Which of 11 crystals that contain silver has an extinction coefficient at 589 nm of 2.93, to within 0.20? To answer this, the extinction coefficient at 589 nm is calculated with PBEsol in VASP for one candidate at a time.

The candidates, together with their band gaps from earlier calculations, are listed below.

```
candidate          band gap (eV)
CuAgHgSiSe4 (I-4)           0.00
Ag4TeS5 (I4/m)              0.00
InAgSe2 (I-42d)             0.00
AgAuSn8 (C222)              0.00
CaAgAuSiS4 (C2)             0.52
ZnCuAgSiSe4 (I-4)           0.27
TiAlAg6 (Pmm2)              0.00
CaAg2SiS4 (I222)            0.39
AgNbO3 (P4mm)               1.41
Mg2GaAgS4 (I-42m)           2.06
ScAgO2 (R-3m)               2.19
```

For crystals that contain silver, earlier results suggest that a larger band gap usually accompanies a lower extinction coefficient at 589 nm, and the candidates are chosen with this in mind.

The first calculation, for ZnCuAgSiSe4, gives an extinction coefficient at 589 nm of 0.65. Since the value falls short of the target, the next candidate should have a smaller band gap. The choice falls on Ag4TeS5 (0.00 eV), which gives 2.90. Accordingly, this is the crystal that was looked for, and no further candidates need be examined.